Goal: among 10 films that contain oxygen, one with an ionisation energy of 8.25 eV, within 0.20 eV. The ionisation energy is calculated per candidate with HSE06@PBE in GPAW 26.7.0. The geometries used here come from earlier relaxations with r2SCAN.

Known values of the band gap from earlier calculations are given for all candidates in the table below.

```
candidate      crystal structure    film  band gap (eV)
Ga2O3(100)                  C2/m   6.0 Å            3.9
TaAlO4(001)                 P2/c   9.8 Å            4.9
BaO(001)               rock salt  13.7 Å            3.3
CsReO4(001)             I4_1/amd   7.3 Å            6.0
HfSnO4(110)               I4_1md   7.2 Å            4.0
CsO(010)                    Immm   9.5 Å            2.6
NaSbO3(100)                 Pnma   8.2 Å            2.6
La2SO2(11-20)              P-3m1   4.0 Å            3.9
In2O3(001)                  C2/m  19.8 Å            2.3
CaLaAlO4(100)               I4mm   9.3 Å            4.2
```

Earlier results for films that contain oxygen suggest a rule. Those with a larger band gap mostly show a higher ionisation energy, and this steers the choice. The first candidate is BaO(001). Its ionisation energy comes out as 4.27 eV. This is too low, so the next candidate has a larger band gap: TaAlO4(001), with 4.9 eV. It gives 7.99 eV. Since the value is below the target, the next choice is CsReO4(001), whose band gap is larger at 6.0 eV. The result is 8.45 eV. This is the crystal the search was looking for.